Objective: the biaxial strain in its plane at which InTe (single layer) has a minimum direct gap of 1.20 eV, to within 0.02 eV. Method: PBE as implemented in VASP. Calculations are available only at the following settings: 0, +0.5, +1 and +2 %.

The search starts at +0.5 %, giving 1.30 eV. The value exceeds the target, and the direction of change is not yet known. A run at +2 % gives 1.06 eV. A linear fit to the two most recent results places the target near +1.13 %. At +1 %, the nearest setting available, the result is 1.21 eV. This lies within the tolerance, and the search ends.